At which biaxial strain in the (100) plane does the minimum direct gap of SnO2 (rutile) come to 1.007 eV, within a tolerance of 0.020 eV? To answer this, a series of PBEsol calculations was run in VASP 6.6.1. Calculations are available only at -1, 0, +1 and +2 %, so the answer can be given only in terms of these settings.

The first run, at +1 %, gives 0.778 eV. With the value too low and only one point available, it is unclear which way the setting should move, so a further run is made at 0 %, where the result is 0.876 eV. Drawing a straight line through the two most recent runs places the target at roughly -1.3 %, so the next run is made at the nearest available setting, -1 %, and gives 0.997 eV. Since this agrees with the target of 1.007 eV within the tolerance, no further runs are needed.

The runs described above are collected in the table below, in the order in which they were carried out.

```
strain (%),minimum direct gap (eV)
1,0.778
0,0.876
-1,0.997
```